This search looks for the biaxial strain in the (001) plane that brings the volume per atom of NbCr2 (cubic Laves) to 14.34 Å³. A deviation of up to 0.02 Å³ is accepted. All runs use SevenNet-l3i5 in SevenNet. Runs were possible only at the settings 0, +1, +2 and +3 %.

We begin at 0 %. The result is 14.04 Å³. The value obtained so far is too low. Since stretching a crystal usually gives it more volume, the search moves to +2 %. This run gives 14.23 Å³. By a linear estimate, the target lies at roughly +3.2 %. The run is made at +3 %, the nearest available setting. It returns 14.34 Å³. The tolerance is met, and the search stops after three runs.